Dependence of the mean nearest-neighbour distance of Ca2AgSn (Amm2) on strain along [001] under uniaxial stress

Calculations with VASP at the PBEsol level are used to find the strain along [001] under uniaxial stress at which Ca2AgSn (Amm2) has a mean nearest-neighbour distance of 3.0517 Å ± 0.0010 Å. Calculations are available only at -2.4, -1.6, -0.8 and 0 %.

The first run, at 0 %, gives 3.0787 Å. The current value is too high. Since stretching a crystal usually moves its atoms apart, the next setting is −1.6 %, which gives 3.0688 Å. Right direction, insufficient step. Next run at −2.4 %: 3.0521 Å. With 3.0521 Å at −2.4 %, the target of 3.0517 Å is met after three runs.

For reference, the complete list of runs follows, ordered by time of execution.

```
strain (%)  mean nearest-neighbour distance (Å)
0                                        3.0787
−1.6                                     3.0688
−2.4                                     3.0521
```